I wanted to find the share of Ta replaced by Nb at which Ta2O5 (Pbam) has a density of 5.703 g/cm³ (tolerance 0.100 g/cm³), so I ran the unnamed code with LDA at several settings. Any run I do has to be at one of 0, 25, 50, 75 and 100 %, as no other settings are possible.

Starting at 0 %, I got a value of 6.299 g/cm³.

The value from my first run was too high, and that run had used the last setting available in that direction. That left one side only, so I tried 25 % and got 5.676 g/cm³.

This meets the target of 5.703 g/cm³ within the tolerance, and I ended the search after two runs.